# Search among crystals of three elements for a target band gap

Among 10 crystals of three elements, one with a band gap of 2.4 eV is sought. The tolerance is 0.1 eV. Calculations use revPBE+D3(BJ) in CP2K 2026.2 and cover one candidate per run. Structures were not relaxed in this step. They had been relaxed beforehand with PBE. The following table gives each candidate with its mean atomic mass, known beforehand.

```
candidate         mean atomic mass (u)
Si2GeC (R3m)                        35
GaInSb2 (P-4m2)                    107
Ga3InN4 (Cm)                        48
NaSbSe2 (Fd-3m)                     76
CaGe2O5 (P-1)                       33
NaBiS2 (Fdd2)                       74
ZnCdSe2 (R3m)                       84
Ga5As2P3 (R3m)                      59
Mg5ZnO6 (C2/m)                      24
Ce2BiO2 (I4/mmm)                   104
```

Guide for the search: earlier results for crystals of three elements. In these, the band gap is mostly smaller where the mean atomic mass is higher.

Si2GeC is calculated first. It gives 0.0 eV.

The result falls short. The search moves to a lower mean atomic mass. The candidate is Mg5ZnO6, at 24 u. The result is 3.5 eV.

Linear estimate: mean atomic mass of about 27 u. Nearest remaining candidate: CaGe2O5, at 33 u. Result: 2.4 eV.

The tolerance is met. This crystal is the result of the search.